**A crystal with a chosen minimum direct gap, picked from crystals that contain oxygen**

This entry searches 12 crystals that contain oxygen for one with a minimum direct gap of 10.84 eV, within 0.20 eV. Candidates are calculated one by one with DD-RSH-CAM in VASP 6.6.1. The crystal structures come from an earlier relaxation with HSE06.

The table lists the mean atomic mass of all candidates, known beforehand.

```
candidate    structure  mean atomic mass (u)
LaLuAl2O6        P-3m1                 46.38
Na2InH4BrO4     P4/nmm                 25.73
YVO4          I4_1/amd                 33.97
Ba2TaBiO6         C2/m                 76.06
SiO2          P4_12_12                 20.03
SnPb3O4           I4mm                100.54
HfO2            P2_1/c                 70.16
Na2InH4O4F      P4/nmm                 20.65
Ca2PbO4         I4/mmm                 50.19
Zn2SeO           P-4m2                 56.43
Ta2O5             C2/m                 63.13
TiSiO4           I-4m2                 23.32
```

For crystals that contain oxygen, earlier results indicate that the minimum direct gap is mostly smaller where the mean atomic mass is higher. The search uses this to decide which candidate to try.

First candidate: Ca2PbO4, with 4.40 eV.

That is too low. So the next candidate has a lower mean atomic mass: SiO2, with 20.03 u. It gives 10.84 eV.

This crystal meets the target. Done.